## A search among crystals of three elements for a wanted value of maximum zone-centre phonon frequency without LO shift

To find a maximum zone-centre phonon frequency without LO shift of 264 cm⁻¹, within 30 cm⁻¹, among 12 crystals of three elements, I ran r2SCAN calculations in the unnamed code for one candidate after another. Listed here is the volume per atom of each candidate, as obtained in earlier calculations.

| candidate | volume per atom (Å³) |
|---|---|
| TaGeC2 (R3m) | 13.201 |
| In2TeSe (P4/mmm) | 27.826 |
| Si3SnO8 (Cmmm) | 8.796 |
| LiGePb (P6_3/mmc) | 22.482 |
| Al2CuRu (P4/mmm) | 13.120 |
| HfCdN2 (I4_1/amd) | 12.718 |
| Al5In3N8 (Pm) | 12.214 |
| Ti2CuRu (P4/mmm) | 14.328 |
| SiGeO4 (P2) | 13.067 |
| MgHg2Te3 (P3m1) | 34.907 |
| ZnSnP2 (P-4m2) | 22.575 |
| AuSi2P3 (Imm2) | 19.096 |

Among crystals of three elements, a larger volume per atom has generally gone together with a lower maximum zone-centre phonon frequency without LO shift in earlier results. The selection here is guided accordingly.

Starting with SiGeO4, the result is 1123 cm⁻¹.

The value is too high. Moving to a larger volume per atom, the next candidate was MgHg2Te3, with 34.907 Å³, and it gave 248 cm⁻¹.

This is the crystal in question, and the search ends after two runs.